**Share of Ge replaced by Si and the lattice parameter c of Ge5Sn3 (Cm)**

We seek the share of Ge replaced by Si at which Ge5Sn3 (Cm) has a lattice parameter c of 7.3409 Å, within 0.0100 Å. The answer comes from SCAN calculations in VASP 6.6.1. We can compute results at 0, 40, 60, 80 and 100 %, and at no other setting.

At 80 %, the first run yields 7.1756 Å.

This lies below the target. To learn which way to go, a second run follows at 100 %. It yields 7.1138 Å.

A linear estimate from the last two runs points to about 27 %. We run the closest setting, 40 %, and get 7.2747 Å.

The last two runs define a straight line. It meets the target near 15 %. The nearest setting we can use is 0 %, which gives 7.3405 Å.

This is within the tolerance, and the search ends.